To find a crystal among 11 crystals of space group Imm2 with a mean nearest-neighbour distance of 2.395 Å (within 0.030 Å), candidates were calculated one after another at the r2SCAN level using VASP 6.6.1. Each candidate's mean atomic mass, known in advance, is listed below.

| candidate | mean atomic mass (u) |
|---|---|
| GaIn2SbP2 | 80.51 |
| Si5Ge2C3 | 32.17 |
| Al3As2P | 43.63 |
| AlIn2As2P | 72.91 |
| Al3Ga2Sb4As | 78.24 |
| Sb3N5 | 54.41 |
| Mg6Zn2Te7Se | 78.05 |
| Cd2Hg3Te4Se | 141.60 |
| TiVMoN3 | 39.46 |
| LaYRh2As2 | 97.25 |
| Ga2InSb3 | 103.26 |

For crystals of space group Imm2, earlier results indicate that the mean nearest-neighbour distance is mostly larger where the mean atomic mass is higher. We use this to guide the choice. For the first candidate, Cd2Hg3Te4Se, the calculation gives 2.779 Å. As the result is too high, LaYRh2As2 was taken next because of its lower mean atomic mass, 97.25 u, and it gives 2.652 Å. With the result above the target, we turned to Mg6Zn2Te7Se, whose mean atomic mass of 78.05 u is lower, and found 2.681 Å. For Mg6Zn2Te7Se, the result moved away from the target rather than toward it, indicating that more than the mean atomic mass is at play. As the result is too high, Al3As2P was taken next because of its lower mean atomic mass, 43.63 u, and it gives 2.401 Å. This matches the target of 2.395 Å within the tolerance, so this crystal is the one in question.